Target ionisation energy among films with (11-20) faces

Here I try to find, out of 16 films with (11-20) faces, one whose ionisation energy is 6.5 eV within 0.1 eV. Each candidate is calculated separately with r2SCAN in GPAW. From earlier calculations, I already have the band gap for every candidate:

| candidate | crystal structure | film | band gap (eV) |
|---|---|---|---|
| HgPbS2(11-20) | R3m | 4.1 Å | 2.22 |
| Ge(11-20) | P6_3/mmc | 10.0 Å, H-capped | 1.34 |
| CdHgSeS(11-20) | P3m1 | 8.5 Å | 1.57 |
| Zn2CdSeS2(11-20) | P3m1 | 5.9 Å | 2.43 |
| RbAsF6(11-20) | R-3 | 7.6 Å | 6.68 |
| InBP2(11-20) | P3m1 | 3.6 Å | 1.09 |
| AlGa4As5(11-20) | R3m | 6.0 Å | 0.57 |
| PbClF(11-20) | P6_3/mmc | 8.5 Å | 4.34 |
| Ga2AsP(11-20) | R3m | 6.0 Å | 0.62 |
| AlInAs2(11-20) | P3m1 | 8.3 Å | 1.81 |
| AlBN2(11-20) | P3m1 | 10.0 Å | 3.11 |
| Si3C(11-20) | P3m1 | 8.4 Å | 0.30 |
| HfSiC2(11-20) | P3m1 | 6.7 Å | 1.39 |
| InP(11-20) | wurtzite | 8.4 Å | 1.84 |
| Zn2BeS3(11-20) | P3m1 | 5.5 Å | 2.89 |
| MgSe(11-20) | wurtzite | 10.5 Å | 3.49 |

My choice was guided by earlier results for films with (11-20) faces. In these, a larger band gap mostly comes with a higher ionisation energy.

1. For PbClF(11-20), the first candidate, I get 7.0 eV.
2. That is too high, so I take a crystal with a smaller band gap next: MgSe(11-20), with 3.49 eV. It gives 6.5 eV.

It matches the target of 6.5 eV, so the search ends with this crystal.